Among 14 crystals of space group P3m1, one with a mean nearest-neighbour distance of 1.94 Å, within 0.03 Å, was sought. Each candidate was calculated in turn with PET-OMAD-S in UPET 0.3.1.

The candidates, with their mean atomic mass as already known:

```
candidate     mean atomic mass (u)
AlIn5AsP5                       69
Zn2Be2Te2SeS                    64
GaIn3Sb4                       113
GaB5As3P3                       37
Si7SnC8                         26
ScAl2InN4                       34
ZnCdSe2                         84
YScGaN3                         41
K10Au2As3P                      65
Al3Ga5As5N3                     53
In2AsP                          84
Al4Ga2P5N                       35
ZrGeC2                          47
Si5GeC4                         26
```

The choice was guided by earlier results for crystals of space group P3m1, in which a higher mean atomic mass mostly went with a larger mean nearest-neighbour distance.

For Al4Ga2P5N, the first candidate, the mean nearest-neighbour distance came out as 2.25 Å. The result was too high. Next came Si7SnC8, with a lower mean atomic mass of 26 u, which gave 1.90 Å. The value was below the target. A higher mean atomic mass was needed, and ScAl2InN4, at 34 u, gave 1.96 Å. This was the crystal that was sought, and the search stopped after three runs.